This memo describes a search for the pressure at which HgPbS2 (R3m) has a lattice parameter c of 20.07 Å, within 0.01 Å. Each run is a calculation with LDA in CP2K 2026.2. Calculations can be run only at the following settings: 0, 1.5, 3, 4.5 and 6 GPa.

At 0 GPa, the first calculation gives 20.27 Å. The value so far is too high. Since pressure usually shortens the lattice parameters, the next run moves to 1.5 GPa, which gives 20.19 Å. The result moved toward the target but did not reach it. Continuing in the same direction, the run at 3 GPa gives 20.12 Å. From the last two runs, a linear estimate places the target near 4.1 GPa. The run at 4.5 GPa, the nearest available setting, gives 20.07 Å. That is within the accepted range of the target, so the search finishes here.